For WMoO6 (Imma), the biaxial strain in the (001) plane is sought at which the volume per atom equals 14.19 Å³, with a tolerance of 0.04 Å³. The values are obtained from calculations with PBEsol in VASP. Results can be obtained at -1.5, 0, +1.5 and +3 %, and at no other settings.

The starting point is 0 %, which gives 13.95 Å³.

The result so far is too low. The relation that stretching a crystal usually gives it more volume determines the side on which the search continues, and the calculation at +1.5 % yields 14.19 Å³. This value lies within the tolerance, and the search concludes.